### The effective electron mass across crystals that contain aluminium and the search for a target value

We have 11 crystals that contain aluminium. We want one with an effective electron mass of 0.18 mₑ, give or take 0.02 mₑ. Each candidate is calculated in turn with PBE in VASP. The geometries come from an earlier relaxation with PBEsol.

The band gap of every candidate is known from earlier calculations. Here they are.

| candidate | structure | band gap (eV) |
|---|---|---|
| Al6Sb3As2P | Pm | 0.6 |
| Al2GaInO6 | P-6m2 | 2.1 |
| AlInO3 | R3 | 2.7 |
| Al2Ga3Sb3P2 | Imm2 | 0.4 |
| Al3GaIn2N6 | P1 | 2.0 |
| AlGaIn4As4P2 | P1 | 0.4 |
| AlGaIn2S6 | R3 | 1.0 |
| Al2Ga3InN6 | P31m | 2.1 |
| Al2Ga3InAsN5 | P3 | 1.4 |
| CaZrAl2O6 | P4/mmm | 1.8 |
| NbAlO4 | P2_1 | 2.6 |

Earlier results on crystals that contain aluminium help here. Where the band gap is larger, the effective electron mass is mostly larger. The next candidate is chosen on this basis.

The search begins with Al3GaIn2N6, which gives 0.22 mₑ. Above the target, so we move to a smaller band gap. CaZrAl2O6 (1.8 eV) yields 0.61 mₑ. CaZrAl2O6 did not behave as the rule of thumb predicts. Its result is further from the target. The band gap is only part of the picture. We are above the target. We pick a crystal with a smaller band gap. That is Al2Ga3InAsN5, with 1.4 eV, and it gives 0.17 mₑ. This is the crystal we were looking for. Its result matches the target, 0.18 mₑ.